To identify which of 13 crystals of two elements reaches a linear thermal expansion coefficient at 300 K of 5.17 ×10⁻⁶/K within 0.70 ×10⁻⁶/K, the linear thermal expansion coefficient at 300 K is calculated candidate by candidate with PBE as implemented in VASP 6.6.1. For each candidate, the shear modulus obtained in earlier calculations is given in the table below.

```json
[
  {"candidate": "BaS", "structure": "rock salt", "shear modulus (GPa)": 25},
  {"candidate": "Al2Au", "structure": "antifluorite", "shear modulus (GPa)": 38},
  {"candidate": "Si7C", "structure": "P-43m", "shear modulus (GPa)": 73},
  {"candidate": "BP", "structure": "zinc blende", "shear modulus (GPa)": 163},
  {"candidate": "CaF2", "structure": "fluorite", "shear modulus (GPa)": 38},
  {"candidate": "TaC", "structure": "rock salt", "shear modulus (GPa)": 218},
  {"candidate": "TiB2", "structure": "P6/mmm", "shear modulus (GPa)": 256},
  {"candidate": "AlP", "structure": "zinc blende", "shear modulus (GPa)": 47},
  {"candidate": "InPd", "structure": "CsCl type", "shear modulus (GPa)": 28},
  {"candidate": "CaB6", "structure": "Pm-3m", "shear modulus (GPa)": 85},
  {"candidate": "SiC", "structure": "zinc blende", "shear modulus (GPa)": 187},
  {"candidate": "Be2C", "structure": "antifluorite", "shear modulus (GPa)": 230},
  {"candidate": "AlNi", "structure": "CsCl type", "shear modulus (GPa)": 72}
]
```

In earlier results for crystals of two elements, crystals with a higher shear modulus were mostly found to have a smaller linear thermal expansion coefficient at 300 K, and this was taken into account in choosing the next candidate.

The first crystal examined is CaF2, and its linear thermal expansion coefficient at 300 K is 20.63 ×10⁻⁶/K.

The result lies above the target. Accordingly, Be2C, whose shear modulus of 230 GPa is higher, is calculated next and gives 6.81 ×10⁻⁶/K.

From a straight line through the last two points, the target is expected near a shear modulus of 253 GPa. Among those remaining, TiB2 (256 GPa) is nearest, and its calculation gives 4.96 ×10⁻⁶/K.

This crystal is therefore the one that was sought, and the search was concluded after three runs.